Calculations with LDA in VASP tell us at which share of S replaced by Se the mean nearest-neighbour distance of FeS (single layer) equals 2.2589 Å within 0.0060 Å. Only the settings 0, 25, 50, 75 and 100 % are available for a run, and the search stays within them.

At 0 %, the first calculation yields 2.1326 Å. The search starts at the end of the available range, but the value there is too low. As a result, every remaining candidate lies on one side, and 50 % comes next. It yields 2.1609 Å.

Still not far enough, so the search moves further to 100 %, which gives 2.2599 Å. That is close enough to the target of 2.2589 Å, and the search ends here.